# Locating a target ionisation energy among films that contain fluorine

We want to find, among 15 films that contain fluorine, one whose ionisation energy is 6.97 eV to within 0.30 eV. Each candidate is calculated in turn with HSE06 in VASP 6.6.1. The crystal structures had been relaxed beforehand with PBE. Earlier calculations give the band gap for every candidate, as listed in the following table.

| candidate | crystal structure | film | band gap (eV) |
|---|---|---|---|
| Sr4HN2F(11-20) | – | 8 Å, H at the surface | 1.437 |
| Rb2SnF6(10-10) | P-3m1 | 10.7 Å | 7.571 |
| Sr3Cl2F4(111) | – | 10 Å, Cl at the surface | 6.791 |
| KNa2F3(001) | – | 8 Å, Na at the surface | 6.614 |
| RbNaTiF6(110) | F-43m | 12.0 Å | 6.455 |
| BaF2(111) | fluorite | 7.2 Å | 7.669 |
| BiF3(001) | Pnma | 7.6 Å | 5.731 |
| Cs2CdF4(001) | I4/mmm | 7.4 Å | 5.742 |
| K2SiF6(110) | – | 12 Å, F at the surface | 8.733 |
| Na2ClF(110) | P4/mmm | 13.3 Å | 6.673 |
| LuYSe2F2(11-20) | R-3m | 4.0 Å | 3.708 |
| LuF3(11-20) | P-3m1 | 3.9 Å | 9.556 |
| RbAlF4(100) | P4/mbm | 10.4 Å | 7.946 |
| SrF2(111) | – | 10 Å, F at the surface | 8.104 |
| Sr4BrN2F(11-20) | – | 8 Å, Br at the surface | 1.497 |

Earlier results for films that contain fluorine show that those with a larger band gap mostly have a higher ionisation energy. This guides the choice of the next candidate.

For KNa2F3(001), the first candidate, the result is 8.16 eV. Being above the target, this points to a smaller band gap, so we try BiF3(001) at 5.731 eV. It yields 8.73 eV. Contrary to the rule of thumb, BiF3(001) takes us further from the target. The band gap alone does not decide the outcome. Being above the target, this points to a smaller band gap, so we try LuYSe2F2(11-20) at 3.708 eV. It yields 6.97 eV. It matches the target of 6.97 eV, and the search stops with this crystal.